### Crystals of four elements screened for a given mean nearest-neighbour distance

Calculations with MACE-MPA-0 in MACE were run one candidate at a time to find which of 14 crystals of four elements had a mean nearest-neighbour distance of 2.352 Å, within 0.030 Å. The mean atomic mass of each candidate was already known and is listed below.

| candidate | structure | mean atomic mass (u) |
|---|---|---|
| SrCuSO | Pmmm | 49.8 |
| Ti2NiPtGe2 | R3m | 82.5 |
| Zn2CdHgS4 | P3m1 | 71.5 |
| Rb3K3Ag2O2 | Pmmm | 62.1 |
| CaCoNiSb2 | I-4m2 | 80.2 |
| TiNbSiC | R3m | 45.2 |
| GdSc4In3O12 | P3m1 | 43.7 |
| HfMoCN | R3m | 75.1 |
| BaNbSbO6 | P312 | 49.8 |
| InAuPtSn | F-43m | 156.4 |
| Zr2HfGeS8 | C222 | 57.5 |
| Ta3Nb3B4C2 | P-3m1 | 74.1 |
| Na4Tl2SeC | R-3m | 74.0 |
| NaTi2BiO6 | P4/mmm | 42.4 |

Among crystals of four elements, earlier results indicated that the mean nearest-neighbour distance was mostly larger where the mean atomic mass was higher. The search was guided by this. First, Zr2HfGeS8 was calculated, giving a mean nearest-neighbour distance of 2.480 Å. That was too high, so a crystal with a lower mean atomic mass came next: TiNbSiC, whose mean atomic mass was 45.2 u. It gave 2.283 Å. Because the last result was too low, SrCuSO, with a higher mean atomic mass of 49.8 u, was calculated next and gave 2.341 Å. That result matched 2.352 Å within the tolerance, so the search stopped after three runs.